We vary the thickness of a film with (110) faces for HgSe (zinc blende). The goal is an electron affinity of 4.77 eV, within 0.04 eV. The calculations use PBEsol in VASP. Settings in between cannot be run. The allowed settings are 4.3, 6.5, 8.7 and 10.9 Å.

The first setting tried is 6.5 Å. It yields 4.61 eV. The value falls short of the target. A second run is needed to see the trend. At 10.9 Å we get 4.94 eV. The target lies between the results at 6.5 Å and 10.9 Å. So the next run is at 8.7 Å, between the two. It gives 4.75 eV. The value lies within the tolerance. We stop after three runs.